Which share of Th replaced by Sc brings the mean nearest-neighbour distance of ThAs (rock salt) to 2.7454 Å, within 0.0100 Å, can be answered with PET-MAD-S 1.6 calculations in UPET, and that is what was done here. The choice is restricted to 0, 25, 50, 75 and 100 %, since those are the only settings at which runs can be made.

A first calculation at 75 % comes out at 2.8432 Å. That is too high, and since a single run does not show which way to go, a second run was made at 25 %, giving 2.9585 Å.

The direction was wrong, so the search turns around to 100 %, where the result is 2.7422 Å. So 100 % is the answer, giving 2.7422 Å, and the search needed three runs. Between the runs, an interpolation puts the exact value of 2.7454 Å at roughly 99.2 %.